Tuning the band gap of BaZrO3 (cubic perovskite) through the share of Ba replaced by Sr

We look for the share of Ba replaced by Sr that gives BaZrO3 (cubic perovskite) a band gap of 3.264 eV, within 0.009 eV, using PBE calculations in VASP 6.6.1. The available runs cover 0, 25, 50, 75 and 100 % and nothing in between.

The search opens at 25 %, where the result is 3.173 eV. This falls short of the target, but with only one result the direction is unclear. A second run at 50 % gives 3.212 eV. A linear estimate based on the last two runs lands at about 83 %, so the next run uses 75 %, the nearest available setting. It gives 3.260 eV. This result falls inside the tolerance, and the search stops here.

Listed below, in order of execution, are the runs that the text has just walked through.

| share replaced (%) | band gap (eV) |
|---|---|
| 25 | 3.173 |
| 50 | 3.212 |
| 75 | 3.260 |